Using PBEsol in the unnamed code, the pressure was adjusted from run to run to bring the lattice parameter a of Co5Si3Ge2 (P4/mmm) to 2.7360 Å, within 0.0020 Å. The available settings are limited to 0, 2, 4, 6 and 8 GPa.

The first run, at 2 GPa, gives 2.7411 Å.

The current value is too high, and pressure usually shortens the lattice parameters. The search therefore continued with 4 GPa, which produced 2.7327 Å.

Neither 2 GPa nor 4 GPa gives a result within the tolerance, although 2.7360 Å lies between them. Of the two, 4 GPa is nearer, with 2.7327 Å. A linear estimate between the two results puts the target at about 3.2 GPa.